# Search for the biaxial strain in the (100) plane that gives Pt7Si4 (Imm2) a target volume per atom

At which biaxial strain in the (100) plane does the volume per atom of Pt7Si4 (Imm2) come to 14.989 Å³, within 0.005 Å³? Calculations with PET-OMat-S, run in UPET, are used to answer this. The available settings are limited to -0.5, 0, +0.5 and +1 %.

The first run is made at 0 %. Result: 15.021 Å³. The value so far is too high. Since stretching a crystal usually gives it more volume, -0.5 % was run next. It gave 14.989 Å³. The target of 14.989 Å³ is met within the tolerance. The search is complete after two runs.